Question: which of 12 crystals that contain germanium has a transverse speed of sound of 5.3 km/s, within 0.1 km/s? The transverse speed of sound is calculated for one candidate at a time with PET-OMat-S in UPET. The mean atomic mass of every candidate is already known and is listed below.

```
candidate      structure  mean atomic mass (u)
Si14GeSn              Cm                 36.53
SiGe9               Imm2                 68.18
Pd3PtIr2Ge3           Pm                124.07
SiGe5N8            F-43m                 35.95
Ni3Pd2PtSiGe2         Pm                 84.15
TiNiGePb          Pmn2_1                 96.60
FeCoRuGe            P3m1                 72.12
GeSnTeSe              P1                 99.48
Ni3PtSi2Ge2           Pm                 71.57
Gd2SiGe             Amm2                103.80
ZrTi3Si3Ge            Pm                 48.96
GeTe                 R3m                100.11
```

Guided by earlier results for crystals that contain germanium, where a higher mean atomic mass mostly came with a lower transverse speed of sound, the search picks candidates accordingly.

The first candidate is TiNiGePb, and its transverse speed of sound comes out as 1.8 km/s.

Too low. Moving to a lower mean atomic mass, the next candidate is SiGe5N8 (35.95 u), which gives 5.3 km/s.

That matches the target of 5.3 km/s, and the search ends after two runs.